## Selection of a crystal with a given density of states near the Fermi level from crystals of space group R3m

A density of states near the Fermi level of 0.171 states/eV per atom, to within 0.020 states/eV per atom, is sought among 8 crystals of space group R3m. One candidate at a time is calculated with LDA in ABINIT. The geometries used here had been relaxed with PBEsol. Each candidate is listed with its mean atomic mass, which is known beforehand.

```
candidate	mean atomic mass (u)
HfSnNO	81.80
In2BiP	117.40
HfCrSiC	67.65
ZrHfNO	74.93
HfTiNO	64.09
Zr2Hf2CN3	74.18
HfTaVC2	86.88
TiCrSiC	34.99
```

In earlier results for crystals of space group R3m, the mean atomic mass and the density of states near the Fermi level mostly change in opposite directions: a higher mean atomic mass is accompanied by a lower density of states near the Fermi level. The choice of candidates follows this trend.

The search is begun with ZrHfNO, for which 0.371 states/eV per atom is obtained.

Since the result is too high, a higher mean atomic mass is required. The candidate HfTaVC2 (86.88 u) gives 0.405 states/eV per atom.

The result for HfTaVC2 moved away from the target, contrary to the rule of thumb, so the mean atomic mass is evidently not the only factor. The search is continued. As the value lies above the target, In2BiP is selected, having a higher mean atomic mass of 117.40 u. It gives 0.172 states/eV per atom.

The crystal looked for is thus identified, its result matching the target of 0.171 states/eV per atom.